The target was a Fermi velocity of 6.971 ×10⁵ m/s for TiN (rock salt), with a tolerance of 0.020 ×10⁵ m/s, and the setting to find was the pressure. All runs used revPBE in VASP. Runs were possible at 0, 3, 6 and 12 GPa and at no other settings.

I started at 0 GPa, which gave 6.888 ×10⁵ m/s. The result from the first run, made at an end setting, was too low. Because no setting existed past that end, the search could only continue in one direction, and 6 GPa gave 7.059 ×10⁵ m/s.

Drawing a straight line through the last two results put the target at roughly 2.9 GPa, so I ran the closest available setting, 3 GPa. It gave 6.975 ×10⁵ m/s. Since that was close enough to 6.971 ×10⁵ m/s, no further runs were needed.

For reference, these were all the runs, in the order they were done:

| pressure (GPa) | mean Fermi velocity (×10⁵ m/s) |
|---|---|
| 0 | 6.888 |
| 6 | 7.059 |
| 3 | 6.975 |